## Locating the biaxial strain in the (0001) plane that gives AlGa4P5 (R3m) a chosen band gap

Target: a band gap of 1.846 eV for AlGa4P5 (R3m), within 0.006 eV. The setting varied is biaxial strain in the (0001) plane, and each run uses r2SCAN in VASP. The choice of setting is confined to 0, +0.8, +1.6 and +2.4 %.

The search starts at +1.6 %, which gives 1.780 eV.

This is too low, and one run does not show which way to move, so a second run is made at +0.8 %. It gives 1.844 eV.

That meets the target of 1.846 eV within the tolerance, and the search stops after two runs.